At what strain along [100] under uniaxial stress does the transverse strain of TaNbP2 (Imm2) reach 0.33 %, within 0.03 %? Calculations with PBE in the unnamed code are used to answer this. The settings open to calculation are restricted to -1, -0.5, +0.5 and +1 %.

The initial run is made at +0.5 % and gives -0.17 %.

The last value was too low, and a crystal that is stretched in one direction usually shrinks across it. Accordingly, -1 % is tried next and yields 0.34 %. This falls within the tolerance of the target, so the search ends.